## The pressure needed for a chosen mean nearest-neighbour distance in In2Se2S (P3m1)

For In2Se2S (P3m1), which pressure brings the mean nearest-neighbour distance to 2.6309 Å, within 0.0020 Å? We calculate it with r2SCAN+D4, using VASP 6.6.1. Any run has to use one of 0, 1.5, 3 and 6 GPa. Settings in between are not available.

The first calculation is at 0 GPa, and it gives 2.6549 Å. The current value is too high, and pressure usually brings the atoms closer together. So the next run uses 3 GPa. The result is 2.6297 Å. That is within the tolerance, so the search stops here. For exactly 2.6309 Å, interpolation gives a setting of about 2.86 GPa.